## Searching crystals that contain nitrogen for a target bulk modulus

We want a crystal among 14 crystals that contain nitrogen whose bulk modulus is 193.44 GPa to within 6.00 GPa. Each candidate is calculated separately with PET-MAD-S 1.6 in UPET 0.3.1.

Earlier calculations give the volume per atom of each candidate:

| candidate | structure | volume per atom (Å³) |
|---|---|---|
| Ca2Mg4AsN3 | Cm | 15.57 |
| ScIn3N4 | Pm-3m | 12.27 |
| GaInAsN | Cm | 18.98 |
| GaInAsN | Pm | 18.81 |
| Al4GaP4N | Imm2 | 18.24 |
| Sc3InN4 | R-3m | 11.58 |
| AlGaIn6N8 | Pm | 14.28 |
| Zr2SiN4 | I-42d | 12.58 |
| TiTa2Nb3N6 | P3m1 | 10.68 |
| Hf2NbCN2 | Imm2 | 11.64 |
| Al3GaIn2N6 | P3m1 | 12.23 |
| Ga2In4As4PN | C222 | 23.60 |
| ScIn5N6 | Cm | 15.41 |
| Sc3AlIn2N6 | C2/m | 11.24 |

Earlier calculations on crystals that contain nitrogen show volumes per atom and bulk moduli mostly moving in opposite directions: a larger volume per atom tends to come with a lower bulk modulus. The search relies on this. The search starts with GaInAsN (Cm), which yields 88.09 GPa. The last result is below the target, so ScIn3N4 follows, whose volume per atom of 12.27 Å³ is smaller. It yields 183.23 GPa. A linear estimate from the last two results places the target near a volume per atom of 11.55 Å³. The closest candidate left is Sc3InN4, at 11.58 Å³, which yields 195.39 GPa. This crystal is the one that was looked for, so the search ends after three runs.